### Screening crystals that contain oxygen by their density

The task is to find, among 10 crystals that contain oxygen, a crystal whose density is 6.734 g/cm³, allowing a deviation of 0.100 g/cm³. We calculate the candidates one after another with PET-OMat-S in UPET.

The table below gives the mean atomic mass of each candidate, which is known in advance.

```
candidate          mean atomic mass (u)
WSeO2 (P4/mmm)                    73.70
Li2NbZnO4 (P-6m2)                 29.52
Ca2ScTaO6 (I4/m)                  40.21
LaNiAsO (P4/nmm)                  72.13
TiCrO4 (Cmmm)                     27.31
LuGa2InO6 (P-3m1)                 52.52
Ag2O3 (Pn-3m)                     52.75
LaYGa2O6 (P4/mmm)                 46.33
Li2IrReO6 (R3)                    48.83
CaMgSO (R3m)                      28.11
```

Within crystals that contain oxygen, earlier results show that the density is mostly higher when the mean atomic mass is higher. This observation guides the choice that follows.

The first candidate is CaMgSO, with a calculated density of 2.909 g/cm³. Since the value is too low, the next candidate should have a higher mean atomic mass. We take LaNiAsO (72.13 u) and find 6.830 g/cm³. With this result we have found the crystal we were looking for, and no further candidates need to be examined.